Search for a prescribed maximum zone-centre phonon frequency without LO shift among crystals that contain zirconium

Using SIESTA with LDA, we screen 13 crystals that contain zirconium one by one for a maximum zone-centre phonon frequency without LO shift of 582.7 cm⁻¹ within 20.0 cm⁻¹. From earlier calculations, the candidates have the following mean nearest-neighbour distances:

| candidate | mean nearest-neighbour distance (Å) |
|---|---|
| ZrTi2N3 (P-3m1) | 2.1333 |
| ZrHfSe2S2 (P-3m1) | 2.5894 |
| ZrRh (CsCl type) | 2.7993 |
| ZrTiS4 (P-3m1) | 2.4702 |
| ZrCoP (half-Heusler) | 2.4291 |
| ZrGeO4 (Cmmm) | 1.9403 |
| ZrSiC2 (P-6m2) | 2.0124 |
| ZrSiC2 (P6_3mc) | 1.9468 |
| ZrPtGe (half-Heusler) | 2.6422 |
| ZrWS4 (P-6m2) | 2.4678 |
| Zr3CN (R3c) | 2.2506 |
| Zr4CoIr3Sb4 (P-43m) | 2.6464 |
| ZrAl3 (I4/mmm) | 2.7985 |

The choice is guided by earlier results for crystals that contain zirconium: those with a larger mean nearest-neighbour distance mostly have a lower maximum zone-centre phonon frequency without LO shift. For ZrCoP, the first candidate, the maximum zone-centre phonon frequency without LO shift is 308.7 cm⁻¹. The value is too low. ZrSiC2 (P-6m2), with a smaller mean nearest-neighbour distance (2.0124 Å), gives 805.9 cm⁻¹. From a straight line through the last two points, the target lies at a mean nearest-neighbour distance near 2.1995 Å. We calculate Zr3CN (2.2506 Å) and obtain 589.9 cm⁻¹. This crystal is the one sought, and the search ends.